# How the volume per atom of Si3Ge2Sn (Imm2) depends on biaxial strain in the (001) plane: status of the search

This part concerns Si3Ge2Sn (Imm2). Using r2SCAN calculations in VASP, I search for the biaxial strain in the (001) plane at which its volume per atom is 23.4 Å³, give or take 0.1 Å³. Runs are possible only at -2.4, -1.2, 0, +1.2 and +2.4 %, so the answer has to come from these settings.

I started at 0 %, which gives 23.1 Å³. The value so far was too low. Since stretching a crystal usually gives it more volume, I moved to +2.4 %, on the side this points to, and obtained 23.8 Å³.

From a straight line through the two most recent points, the target should be near +1.0 %. Running at +1.2 %, the closest available setting, gives 23.5 Å³. With that, the target of 23.4 Å³ is met within the tolerance, after three runs in total.